The question is which of 10 crystals that contain palladium has a Debye temperature of 335 K, within 5 K. The Debye temperature is calculated with PBEsol in VASP 6.6.1, for one candidate at a time. Below, the mean nearest-neighbour distance of each candidate is given. All values stem from earlier calculations.

| candidate | mean nearest-neighbour distance (Å) |
|---|---|
| Ti2PdSi2 (P4/mbm) | 2.4408 |
| CaPd5 (P6/mmm) | 2.7083 |
| TaPd (R-3m) | 2.8278 |
| LuPd (CsCl type) | 2.9377 |
| TlPd3 (I4/mmm) | 2.7963 |
| InCuPd2 (I4/mmm) | 2.7222 |
| AuPdSn (I4/mmm) | 2.7483 |
| Ag2AuPd (P-6m2) | 2.8086 |
| Pd3Ir (Cu3Au type) | 2.7274 |
| HfPdGe (half-Heusler) | 2.6233 |

Earlier work on crystals that contain palladium gives a rule. A larger mean nearest-neighbour distance mostly means a lower Debye temperature. The search follows this rule. The first calculation is for InCuPd2. Its Debye temperature is 301 K. The value is too low. So the search moves to a smaller mean nearest-neighbour distance. The next candidate is CaPd5 (2.7083 Å), which gives 332 K. This crystal is the one sought. The search took two runs.